**Searching crystals that contain iridium for a target heat capacity at 300 K**

To identify which of 13 crystals that contain iridium has a heat capacity at 300 K of 24.59 J/(K·mol of atoms) within 0.08 J/(K·mol of atoms), we calculate the candidates one at a time with PET-OMAD-S in UPET 0.3.1. The table below lists the mean nearest-neighbour distance of each candidate from earlier calculations.

```
candidate   structure  mean nearest-neighbour distance (Å)
IrSbTe          P2_13                                 2.65
CuIr3      Cu3Au type                                 2.68
ScAl3Ir4        Im-3m                                 2.63
IrSn2        fluorite                                 2.74
ScAlIr2        P4/mmm                                 2.67
Y3Ag2Ir         P-3m1                                 2.99
LiGa2Ir       Heusler                                 2.60
LaIr2Si2       I4/mmm                                 2.56
TiIr3      Cu3Au type                                 2.71
CaIrSi3          I4mm                                 2.49
IrMo             Pmma                                 2.70
Al2RhIr        P4/mmm                                 2.58
IrW              Pmma                                 2.71
```

For crystals that contain iridium, earlier results link a larger mean nearest-neighbour distance to a higher heat capacity at 300 K in most cases, which directs the search. We start with Al2RhIr, whose heat capacity at 300 K comes out at 22.65 J/(K·mol of atoms). Since the result is too low, the next candidate has a larger mean nearest-neighbour distance. For Y3Ag2Ir (2.99 Å), we obtain 24.77 J/(K·mol of atoms). Since the result is too high, the next candidate has a smaller mean nearest-neighbour distance. For IrSn2 (2.74 Å), we obtain 24.54 J/(K·mol of atoms). This crystal is the one sought, and the search ends.